## Finding the strain along [010] under uniaxial stress that gives BaBiO3 (C2/m) the wanted transverse strain

The question here is at which strain along [010] under uniaxial stress the transverse strain of BaBiO3 (C2/m) reaches −0.26 %, within 0.03 %. I answer it with calculations using PET-OMAD-S in UPET. For reference, the settings that can be run are -1, -0.5, +0.5 and +1 %. Values in between cannot be computed directly.

Starting at −0.5 %, the calculation gives 0.14 %. The value so far is too high. Since a crystal that is stretched in one direction usually shrinks across it, the next run moves to +0.5 %, which gives −0.14 %. A straight line through the last two runs reaches the target at about +0.93 %. The nearest available setting is +1 %, which gives −0.27 %. With this result inside the tolerance, the search is complete after three runs.

The runs described so far are listed below in the order in which they were done.

| strain (%) | transverse strain (%) |
|---|---|
| −0.5 | 0.14 |
| 0.5 | −0.14 |
| 1 | −0.27 |